Problem: at which strain along [11-20] under uniaxial stress does the volume per atom of Sr4Se3S (R-3m) reach 30.53 Å³, to within 0.02 Å³? We answer this with PBE calculations in VASP 6.6.1. Keep in mind that calculations are available only at -1, -0.5, 0, +0.5 and +1 %, so the answer has to be one of these settings.

Starting at 0 %, we find 30.38 Å³. So far the result is too low. Recall that stretching a crystal usually gives it more volume. Following that, we try +1 % next and obtain 30.53 Å³. This is within the tolerance, so the search stops here.